For Si3N4 (P6_3/m), the strain along [11-20] under uniaxial stress is sought at which the mean nearest-neighbour distance equals 1.7232 Å to within 0.0004 Å. The calculations use r2SCAN in the unnamed plane-wave code. The runs are restricted to the settings -2.25, -1.5, -0.75 and 0 %. Intermediate values cannot be computed.

The first run, at 0 %, gives 1.7316 Å. It is known that stretching a crystal usually moves its atoms apart. With the current value too high, this points to -1.5 % as the next setting, which gives 1.7261 Å. By a linear estimate from the last two runs, the target lies near -2.29 %. The closest available setting, -2.25 %, gives 1.7233 Å. The target is 1.7232 Å, and this result falls within the tolerance. The search ends after three runs.